Searching crystals that contain strontium for a given maximum zone-centre phonon frequency without LO shift

Out of 8 crystals that contain strontium, which one has a maximum zone-centre phonon frequency without LO shift of 768.58 cm⁻¹, to within 10.00 cm⁻¹? I calculated the candidates one by one with MACE-MPA-0 in MACE. For each candidate we already have the volume per atom from earlier calculations:

```
candidate           volume per atom (Å³)
K2SrSnCl6 (P4/mmm)                35.764
Ba2SrPb3O9 (Cmmm)                 16.223
Sr2LaNbO6 (P4/mmm)                16.528
Sr3TiSnO7 (I4mm)                  13.993
SrHfTi2O6 (P4/mmm)                11.786
Sr2CaWO6 (Pmmn)                   14.917
SrHfCO (P3m1)                     18.384
BaSrPb2O6 (P4mm)                  16.208
```

Earlier results for crystals that contain strontium suggest that a larger volume per atom usually goes with a lower maximum zone-centre phonon frequency without LO shift, and we use that to guide the choice. For the first calculation I took SrHfCO. The result is 457.50 cm⁻¹. The value is below the target. A crystal with a smaller volume per atom is needed, so I took Sr3TiSnO7 (volume per atom of 13.993 Å³), and it gives 721.18 cm⁻¹. Drawing a straight line through the last two points, the target corresponds to a volume per atom near 13.204 Å³. The nearest remaining crystal is SrHfTi2O6 (11.786 Å³), which gives 775.06 cm⁻¹. This crystal matches the target within tolerance, which ends the search.